## Li2O (antifluorite): volume per atom against biaxial strain in the (001) plane

Which biaxial strain in the (001) plane brings the volume per atom of Li2O (antifluorite) to 7.765 Å³? We accept results within 0.020 Å³. Each run is done with GPAW at the LDA level. Runs can be done at -3, -2, -1 and 0 % and nowhere else. Any answer has to come from one of these settings.

Starting point: 0 %. This gives 7.893 Å³. The last result is too high. The relevant physics is that stretching a crystal usually gives it more volume. −1 % lies on the side this suggests. Its result is 7.758 Å³. That is within the tolerance of the target. The search ends here.